For Na2GeO3 (Cmc2_1), the question is which biaxial strain in the (001) plane brings the minimum direct gap to 3.333 eV within 0.005 eV. Calculations with PBEsol in Quantum ESPRESSO were used to find out. It should be said that runs could only be carried out at 0, +0.75, +1.5 and +2.25 %, and no intermediate settings were considered.

A first run was made at +2.25 %, and the result is 3.236 eV. The first run used the setting at one end of the available range, and the value it gave was too low. This meant that only the settings on one side of it were left to try, so the next run used +1.5 %, which gave 3.269 eV. The last two runs, joined by a straight line, point to about +0.05 %. At 0 %, the closest setting to that, the value is 3.334 eV. The result is within the tolerance of the target, so the search finished after three runs.